Here 11 crystals of space group Cc are screened for a band gap of 2.51 eV, with a tolerance of 0.08 eV, by calculating one candidate after the other with LDA in CP2K.

For each candidate, the volume per atom is known from previous calculations and is shown below.

| candidate | volume per atom (Å³) |
|---|---|
| Si5GeP8 | 19.704 |
| MgZnSeS | 22.092 |
| BiSbN2O | 15.539 |
| Na4SnO3 | 15.756 |
| Al3BP4 | 17.560 |
| Si3GeSn2N8 | 12.323 |
| Na4GeO3 | 14.340 |
| Si3Ge3N8 | 11.126 |
| GaCuTeS | 21.776 |
| TiGeN2O | 14.887 |
| Na4PbO3 | 16.156 |

For crystals of space group Cc, earlier results show that the band gap is mostly smaller where the volume per atom is larger, so the search follows that trend.

The search begins with Na4SnO3, for which the band gap is 1.81 eV. Being too low, this calls for a candidate with a volume per atom that is smaller. Na4GeO3, at 14.340 Å³, gives 1.92 eV. The value falls short, so the next choice is Si3GeSn2N8, whose volume per atom of 12.323 Å³ is smaller. Its result is 2.45 eV. That matches the target of 2.51 eV, and the search ends after three runs.